### A target work function among films with (001) faces that contain selenium

Among 15 films with (001) faces that contain selenium, one with a work function of 5.04 eV is sought, within 0.06 eV. The candidates are calculated one by one with PBEsol in GPAW.

The table below lists the mean nearest-neighbour distance of each candidate. These values come from earlier calculations.

| candidate | crystal structure | film | mean nearest-neighbour distance (Å) |
|---|---|---|---|
| NiSeS(001) | P2_1/c | 5.7 Å | 2.269 |
| CuSe2(001) | Pa-3 | 12.1 Å | 2.404 |
| TiSe(001) | Pnma | 12.3 Å | 2.504 |
| ScIn2Se3(001) | – | 8 Å, In at the surface | 2.731 |
| ScPb2Se3(001) | – | 8 Å, Pb at the surface | 2.782 |
| PdSeS(001) | P2_1/c | 8.5 Å | 2.274 |
| KVSe2(001) | C2/c | 10.4 Å | 2.543 |
| Nb4GaSe8(001) | F-43m | 15.5 Å | 2.483 |
| PdPtSe2S2(001) | P2_1/c | 8.4 Å | 2.278 |
| Nb5Se2S2(001) | C2/m | 6.9 Å | 2.535 |
| Cr3Se4(001) | C2/m | 11.2 Å | 2.435 |
| TeSe(001) | P4/mmm | 9.4 Å | 2.792 |
| NbSeBr(001) | F-43m | 5.2 Å | 2.560 |
| ScMn2Se3(001) | – | 8 Å, Mn at the surface | 2.610 |
| Ta4GaSe8(001) | F-43m | 15.5 Å | 2.487 |

The choice of candidate relies on earlier results for films with (001) faces that contain selenium. In those results, the work function is mostly smaller where the mean nearest-neighbour distance is larger. The first candidate is ScIn2Se3(001). Its work function comes out as 4.31 eV. The last result is too low. A smaller mean nearest-neighbour distance should help, so TiSe(001) (2.504 Å) is calculated. It gives 4.04 eV. TiSe(001) did not follow the tendency. Its result is further from the target. The mean nearest-neighbour distance is not the whole story, and the search goes on. Since the value is too low, I choose a crystal with a smaller mean nearest-neighbour distance, namely NiSeS(001) at 2.269 Å. Its result is 5.02 eV. This crystal meets the target. No further candidates were checked.